Finding a crystal of the right band gap among crystals that contain zinc

Which of the 8 crystals that contain zinc has a band gap of 2.37 eV, within 0.04 eV? We calculate the band gap of one candidate after another with RPBE in VASP. Before these calculations, the structures were relaxed with PBE, which is not the method used for the values themselves. The mean atomic mass is already known for every candidate and is listed below:

```
candidate      structure  mean atomic mass (u)
Zn4SiGeO8            I-4                 35.02
Zn3CdHgPbSe6          Cm                 99.18
Sr2ZnBi2            Ibam                131.72
ZnSiS3               R3c                 37.93
ZnPt3         Cu3Au type                162.66
ZnNiSn8             C222                107.38
Ca2ZnBi2            Ibam                112.70
BaZnPF            P4/nmm                 63.17
```

Within crystals that contain zinc, those with a higher mean atomic mass have in earlier results mostly shown a smaller band gap, so the mean atomic mass serves as a guide when choosing among the candidates. Ca2ZnBi2 is calculated first, and its band gap is 0.00 eV. The value is too low. A lower mean atomic mass should help, so we take Zn4SiGeO8, whose mean atomic mass is 35.02 u, and obtain 2.35 eV. This crystal satisfies the target of 2.37 eV, which ends the search.